This section follows a search among 13 crystals with the half-Heusler structure for a maximum zone-centre phonon frequency without LO shift of 244.99 cm⁻¹, within 5.00 cm⁻¹, in which the candidates are calculated one at a time with PBE in VASP. For guidance we have the mean atomic mass of each candidate, which is known in advance and given in the following table.

```
candidate  mean atomic mass (u)
MnCoSb                       79
NiSiGe                       53
VRuSi                        60
ScTlGe                      107
TiPtSi                       90
NaLiSe                       36
KNaO                         26
ZrCoAs                       75
MgAuSn                      113
NaBeAs                       36
TiFeSn                       74
YRuBi                       133
AlGaAu                       98
```

Earlier results for crystals with the half-Heusler structure show that those with a higher mean atomic mass mostly have a lower maximum zone-centre phonon frequency without LO shift. This guides the choice among the candidates.

1. For the first candidate, VRuSi, the maximum zone-centre phonon frequency without LO shift is found to be 276.16 cm⁻¹.
2. Since the result exceeds the target, we turn to a higher mean atomic mass and take ZrCoAs, with 75 u, which gives 245.38 cm⁻¹.

The value lies within the tolerance, so this is the crystal the search was meant to find.